Question: for which biaxial strain in the (111) plane is the minimum direct gap of CsSnBr3 (cubic perovskite) equal to 0.749 eV, within 0.006 eV? I settle it with calculations at the GLLB-SC level in GPAW. I did not relax the structures again, as this had been done beforehand with PBEsol. Runs are only possible at -1.2, 0, +1.2 and +2.4 %.

The first run, at 0 %, gives 0.727 eV.
The result falls short of the target. I do not yet know the direction, so I try +1.2 % next, giving 0.732 eV.
The last step went the right way but not far enough, so I go on to +2.4 %. It gives 0.747 eV.
The result lies within the tolerance, and I end the search.